The question addressed here is which pressure gives NaBr (rock salt) a minimum direct gap of 7.01 eV, with a tolerance of 0.03 eV. The answer is obtained from G0W0@PBEsol calculations in VASP. The atomic positions and cell parameters were fixed at the result of a preceding relaxation with PBEsol. Calculations are available only at the following settings: 0, 1.5, 3 and 6 GPa.

The search begins at 0 GPa, where the result is 6.68 eV. With the first run placed at the limit of the range and its value below the target, the choice of direction is fixed. The workflow proceeds to 1.5 GPa, for which the result is 6.87 eV. A linear estimate based on the last two results places the target near 2.6 GPa. The run is made at the closest available setting, 3 GPa, and yields 7.03 eV. This value agrees with the target of 7.01 eV within the tolerance, so no further run is required.